For ZnTe (zinc blende), the share of Zn replaced by Cd giving a maximum gap near the Fermi level of 2.09 eV within 0.01 eV is sought through HSE06 calculations in the unnamed plane-wave code. Within this study, simulations are restricted to 0, 3.7, 6.25 and 12.5 %.

Starting from 0 %, the result is 2.15 eV. An initial calculation at the limit of the range gave a value above the target. Only settings in one direction are therefore left, and 3.7 % follows with 2.11 eV. Next comes 6.25 %, the setting closest to the linear estimate of about 5.6 %. It gives 2.09 eV. This lies within the tolerance of the target, so the search ends after three runs.